Out of 12 crystals that contain phosphorus, we want the one with a maximum zone-centre phonon frequency without LO shift of 385 cm⁻¹, within 10 cm⁻¹. Candidates are calculated in turn with MACE-MPA-0, using MACE. The table shows the mean nearest-neighbour distance of every candidate, taken from earlier calculations.

| candidate | structure | mean nearest-neighbour distance (Å) |
|---|---|---|
| AlCuSb2P2 | C2 | 2.415 |
| Hf5P4C | R-3m | 2.514 |
| Ga5As4P | Cm | 2.444 |
| B7Sb3P4 | R3m | 2.045 |
| La2P | I4/mmm | 3.045 |
| ZrZn4Sb2P2 | P4/mmm | 2.546 |
| Ga2SbP | R3m | 2.457 |
| Sc4TiPN4 | Cm | 2.193 |
| In2PCl | Pmn2_1 | 2.567 |
| Ga3In3As4P2 | Pm | 2.492 |
| AlIn2P2N | P3m1 | 2.299 |
| GaIn2P3 | C222_1 | 2.469 |

For crystals that contain phosphorus, earlier results point to a pattern: when the mean nearest-neighbour distance is larger, the maximum zone-centre phonon frequency without LO shift is mostly lower. We choose candidates with that in mind.

For La2P, the first candidate, the maximum zone-centre phonon frequency without LO shift is 222 cm⁻¹. Too low. We move to a smaller mean nearest-neighbour distance and take In2PCl, with 2.567 Å, which gives 254 cm⁻¹. Below the target, so a smaller mean nearest-neighbour distance is next: AlIn2P2N with 2.299 Å. Result: 496 cm⁻¹. From the last two results, a straight line gives a mean nearest-neighbour distance of about 2.422 Å. Closest among the rest is AlCuSb2P2 at 2.415 Å, which gives 332 cm⁻¹. After four runs, the picture is this: the rule points to a mean nearest-neighbour distance somewhere from 2.299 Å to 2.415 Å, and we have no untried candidate inside that range. The nearest result came from AlCuSb2P2, with 332 cm⁻¹.